**Which of the crystals of space group R-3c has the wanted minimum direct gap**

The target is a minimum direct gap of 5.08 eV, within 0.30 eV, and the candidates are 15 crystals of space group R-3c. Calculations with GLLB-SC in GPAW are run for one of them at a time. The structures used here were not relaxed with the same method. They had been relaxed earlier with PBEsol.

For every candidate we already have the mean atomic mass, and the table gives it.

| candidate | mean atomic mass (u) |
|---|---|
| AgNO3 | 33.97 |
| Al2O3 | 20.39 |
| CdCO3 | 34.48 |
| MgCO3 | 16.86 |
| AlF3 | 20.99 |
| Sc2O3 | 27.58 |
| AlH3 | 7.50 |
| LiNO3 | 13.79 |
| ScBO3 | 20.75 |
| TaAgO3 | 67.36 |
| Al2S3 | 30.03 |
| Ga2O3 | 37.49 |
| GaBO3 | 25.71 |
| LiNbO3 | 29.57 |
| ScF3 | 25.49 |

We are guided by earlier results for crystals of space group R-3c, in which those with a higher mean atomic mass mostly show a smaller minimum direct gap. First we calculate Al2S3 and obtain 4.57 eV. That is too low, so we turn to a crystal with a lower mean atomic mass: GaBO3, whose mean atomic mass is 25.71 u. It gives 6.75 eV. If we draw a straight line through the last two results, the target falls at a mean atomic mass of roughly 29.02 u. The closest candidate left is LiNbO3, at 29.57 u, which yields 5.03 eV. With this crystal the target of 5.08 eV is met, and the search ends after three runs.